# Looking for a target ionisation energy among films that contain selenium

Which of these 13 films that contain selenium reaches an ionisation energy of 5.56 eV (within 0.07 eV)? We check one candidate after another with PBEsol calculations in CP2K 2026.2. These calculations start from structures that had already been relaxed with PBE.

Earlier calculations give the band gap for each candidate:

```
candidate	crystal structure	film	band gap (eV)
MgPbSeS(11-20)	R3m	6.1 Å	0.7
Sc2GeTe3Se(010)	Imm2	8.8 Å	0.5
Na3PSe4(001)	P-42_1c	11.2 Å	1.4
Si2SeO3(0001)	–	7 Å, Se at the surface	2.2
NaBiSeS(100)	Pmn2_1	8.4 Å	0.6
Cs2Se3(100)	Cmc2_1	16.2 Å	0.8
SnSe(001)	rock salt	9.1 Å	0.3
Cd5Te4Se(010)	R3m	4.6 Å	2.0
TeSe(100)	C2	22.0 Å	0.6
SrSnSe2(11-20)	R-3m	4.4 Å	2.0
LaCuSeO(100)	P4/nmm	6.1 Å	1.0
Cd6Te5Se(10-10)	P31m	6.9 Å	1.7
MgZnSe2(11-20)	P3m1	6.2 Å	2.4
```

Among films that contain selenium, a larger band gap has mostly gone together with a higher ionisation energy in earlier results, which helps guide the choice here. Our first calculation is for NaBiSeS(100). The result is 4.47 eV. That is too low. The next candidate, Cd6Te5Se(10-10), has a larger band gap (1.7 eV) and gives 5.55 eV. So this crystal matches within the tolerance, and the search stops here.